To find the biaxial strain in the (001) plane at which the density of AlGaO3 (Cm) comes to 4.707 g/cm³ (within 0.008 g/cm³), I ran PBEsol calculations in VASP 6.6.1. The available runs are at 0, +0.75, +1.5 and +2.25 %, and computing at any other setting was not possible.

I began at 0 % and got 4.804 g/cm³. Here the physics helps: stretching a crystal usually lowers its density. With the current value too high, the search moves to +1.5 %, giving 4.703 g/cm³. Close enough: the result is within tolerance, and two runs were needed in total.